We search 12 crystals that contain oxygen for one with a Debye temperature of 116.6 K within 20.0 K, calculating the Debye temperature with PET-MAD-S 1.6 in UPET for one candidate at a time.

Earlier calculations report the volume per atom of all candidates, and the table below summarises these values.

| candidate | structure | volume per atom (Å³) |
|---|---|---|
| MoGePbO6 | P312 | 13.5 |
| SO3 | R-3c | 7.6 |
| Ba2LaTaO6 | Fm-3m | 16.4 |
| NaLiVBiO6 | R3 | 11.8 |
| SrSnO3 | cubic perovskite | 13.4 |
| Mg4Sb2O9 | P-3c1 | 10.8 |
| WPbO4 | I4_1/amd | 17.3 |
| Hf2NbWO8 | P1 | 11.0 |
| LiAlGeO4 | I-4 | 12.1 |
| NaInW2O8 | I-4 | 12.0 |
| V2Cd2O7 | C2/m | 14.0 |
| CsRe2BiO8 | P-3m1 | 22.6 |

Earlier results for crystals that contain oxygen show that those with a larger volume per atom mostly have a lower Debye temperature, and this trend guides the choice among the candidates. A first calculation for WPbO4 gives 200.1 K. Since the result is too high, the next candidate has a larger volume per atom. For CsRe2BiO8 (22.6 Å³), we obtain 124.8 K. This crystal therefore matches the target of 116.6 K, and the search stops after two runs.